# Finding the biaxial strain in the (0001) plane that gives AlGa5PN5 (P3m1) its wanted volume per atom

The task: find the biaxial strain in the (0001) plane that gives AlGa5PN5 (P3m1) a volume per atom of 12.98 Å³, within 0.04 Å³. We use PET-OMAD-S in UPET 0.3.1. Only the settings 0, +1.5, +3 and +4.5 % are available for a run, and the search stays within them.

The first run, at +1.5 %, gives 12.71 Å³. The current result is too low. Since stretching a crystal usually gives it more volume, the next run moves to +3 %, which gives 12.99 Å³. The result falls within the tolerance, which completes the search. If we interpolate between the runs, we expect exactly 12.98 Å³ at about +2.95 %.